This page records a search for the strain along [100] under uniaxial stress that gives AlGaInN3 (Cm) a band gap of 1.105 eV, within 0.008 eV. All runs were made with PBE in Quantum ESPRESSO 7.5. Only the settings 0, +1, +2 and +3 % can be used for the runs.

A first run at 0 % gives 1.157 eV. Too high a value was returned by the first run, made at an extreme setting. This left settings on a single side, of which +2 % was taken next. It gave 1.059 eV. The last two runs are joined by a straight line, which meets the target at about +1.1 %. The nearest setting, +1 %, gives 1.109 eV. The result lies close enough to the target, and no further runs are needed. In total, three runs were made.